For TeSe5 (P1), find the strain along [001] under uniaxial stress at which the band gap comes to 0.278 eV within 0.007 eV. Each run is a calculation with PBEsol in VASP 6.6.1. Runs can be done only at -3, -2, -1 and 0 %.

Run one is made at -3 % and gives 0.376 eV. At the outermost setting the value was already too high. The remaining settings therefore all lie on one side, and -2 % comes next, giving 0.324 eV. A straight line through the last two runs reaches the target at about -1.1 %. The nearest available setting is -1 %, which gives 0.279 eV. The search therefore ends here, after three runs, with a result close enough to 0.278 eV.